The question is at which share of Al replaced by Ga the density of Al2AsP (R3m) reaches 3.07 g/cm³, within 0.08 g/cm³. It is answered by PBEsol calculations in the unnamed code. Runs can be performed at the following settings only: 0, 16.7, 66.7, 83.3 and 100 %.

A starting run at 16.7 % yields 3.35 g/cm³.

Too high a value is found, but one run does not show the direction. A second run at 0 % gives 3.07 g/cm³.

The target of 3.07 g/cm³ is reached within the tolerance. No further settings were tried.